### The band gap across films that contain indium and the search for a target value

Among 14 films that contain indium, we look for a band gap of 0.50 eV, within 0.07 eV, and run PBE in VASP on one candidate at a time.

Earlier calculations give the mean nearest-neighbour distance of each candidate, as the table lists.

\begin{tabular}{lrrr}
\hline
candidate & crystal structure & film & mean nearest-neighbour distance (Å) \\
\hline
Al2Ga2InSb5(11-20) & R3m & 8.9 Å & 2.70 \\
In2Ge2O7(110) & C2/m & 15.9 Å & 1.84 \\
AlInP2(11-20) & R3m & 4.0 Å & 2.37 \\
In5Ag2(001) & – & 13 Å, Ag at the surface & 2.97 \\
InCd3(10-10) & R-3m & 4.8 Å & 3.07 \\
AlInSbP(11-20) & R3m & 4.3 Å & 2.47 \\
InTe(101) & I4/mcm & 11.0 Å & 2.91 \\
GaInSb2(010) & Cm & 5.8 Å & 2.94 \\
Al5Ga5In5As9P6(010) & – & 10 Å, P at the surface & 2.46 \\
Sc5InN6(100) & C2/m & 14.4 Å & 2.18 \\
Al3Ga2InSb6(10-10) & P31m & 20.0 Å & 2.69 \\
InAs(110) & – & 13 Å, As at the surface & 2.66 \\
InCuTe2(010) & C2/m & 6.2 Å & 2.74 \\
Ga2In3P5(110) & – & 10 Å, Ga at the surface & 2.60 \\
\hline
\end{tabular}

The choice follows a trend in earlier results for films that contain indium: a larger mean nearest-neighbour distance usually comes with a smaller band gap.

The first candidate is InCuTe2(010), and its band gap comes out as 0.00 eV. Since the value lies below the target, we choose a smaller mean nearest-neighbour distance and calculate AlInSbP(11-20) (2.47 Å), which gives 1.64 eV. A linear estimate from the last two results suggests a mean nearest-neighbour distance of about 2.66 Å. Among those left, InAs(110) is closest with 2.66 Å. Its result is 0.49 eV. It is the crystal the search is after, so no further candidate is checked.